The task is to find, among 11 crystals of four elements, the one with a shear modulus of 67 GPa within 4 GPa. Calculations with PET-OMat-S in UPET 0.3.1 treat the candidates one by one.

Each candidate already has a calculated volume per atom from earlier work, listed here:

\begin{tabular}{lrr}
\hline
candidate & structure & volume per atom (Å³) \\
\hline
HfTa2NbN4 & Pmm2 & 11.192 \\
GaInAsN & Cm & 19.474 \\
Ti4Al3CoCu8 & P4/mmm & 13.593 \\
Zr2Ti2VN5 & Imm2 & 10.592 \\
Ta2WMoP4 & Pm & 15.465 \\
Ca2MgCdO4 & P3m1 & 15.416 \\
NaBiSeS & R3m & 25.995 \\
Sc2Cu2SeS3 & C2 & 21.926 \\
ZrTi2VSi4 & Cmmm & 15.200 \\
Si2GeSn2Pb & P3m1 & 29.738 \\
Ga2In2BiAs3 & P3m1 & 29.020 \\
\hline
\end{tabular}

Among crystals of four elements, a larger volume per atom mostly goes with a lower shear modulus, according to earlier results. The search uses this to choose candidates. The first result, for HfTa2NbN4, is 207 GPa. The result exceeds the target. The search moves to a larger volume per atom and takes Ga2In2BiAs3 (29.020 Å³), which gives 18 GPa. By a linear estimate, the target corresponds to a volume per atom of about 24.398 Å³. Of the candidates left, NaBiSeS with 25.995 Å³ comes closest and returns 22 GPa. That is too low, so the next candidate has a smaller volume per atom: GaInAsN, with a volume per atom of 19.474 Å³. It gives 38 GPa. The result falls short of the target. The search moves to a smaller volume per atom and takes Ta2WMoP4 (15.465 Å³), which gives 89 GPa. After five runs, the search stops with no crystal found. The results and the guiding rule give the wanted crystal a volume per atom between 15.465 Å³ and 19.474 Å³, yet none of the untried candidates lies there. Ta2WMoP4 comes closest, with 89 GPa.